The question addressed here is at which biaxial strain in the (100) plane the density of Ca2ZnGe3H2 (Pm) reaches 4.213 g/cm³, within 0.006 g/cm³, and it is answered by PET-OMat-S calculations in UPET. Calculations are available only at -0.8, 0, +0.8 and +1.6 %, so the answer can be given only in terms of these settings.

At 0 %, the initial run produces 4.256 g/cm³. The value obtained so far is too high, and since stretching a crystal usually lowers its density, the next run was placed at +1.6 %, which gave 4.194 g/cm³. The last two runs, joined by a straight line, suggest that the target lies at about +1.11 %. The next run therefore uses +0.8 %, the nearest setting available, and gives 4.226 g/cm³. Since the target of 4.213 g/cm³ falls between the results at +0.8 % and +1.6 %, two adjacent settings, and neither is within the tolerance, the search concludes without a match. The nearer of the two is +0.8 %, which gave 4.226 g/cm³, and a linear interpolation suggests that the target would be reached near +1.12 %.